Using r2SCAN in VASP, I looked for the biaxial strain in its plane that brings the effective hole mass of Sb2SeS2 (single layer) to 0.817 mₑ, to within 0.004 mₑ. I should say that runs are possible at -1.5, 0, +1.5 and +3 % and at nothing in between.

The first run was at 0 %, with a result of 0.786 mₑ. This is below the target, but a single run doesn't show which way to move. A second run at +3 % gave 0.818 mₑ. That meets the target within the tolerance, so there was no need to go further. In all, the search used two runs.